**Finding the biaxial strain in the (001) plane that gives HfCo2MoSi2 (Pmc2_1) the wanted mean nearest-neighbour distance**

Goal: the biaxial strain in the (001) plane that brings the mean nearest-neighbour distance of HfCo2MoSi2 (Pmc2_1) to 2.400 Å, within 0.001 Å. Each run is a calculation with PBE in VASP 6.6.1. The calculations can be set up at -1.5, -0.75, 0, +0.75 and +1.5 %, and at no other settings.

The first run, at 0 %, gives 2.393 Å. So far the result is too low. It is known that stretching a crystal usually moves its atoms apart. That points to +1.5 % as the next setting, and it gives 2.400 Å. That is close enough to the target of 2.400 Å, and the search stops after two runs.